Runs with PBEsol in Quantum ESPRESSO are used to determine the pressure at which Al5CoRh4 (P4/m) has a mean nearest-neighbour distance of 2.502 Å, within 0.003 Å. Runs can be carried out at 0, 5, 10 and 20 GPa, and nowhere in between.

The search begins at 0 GPa, which gives 2.522 Å.

At this stage the result is too high. It is known that pressure usually brings the atoms closer together, so the search moved to 5 GPa, which gave 2.503 Å. As this is within the tolerance around the target, the search ends.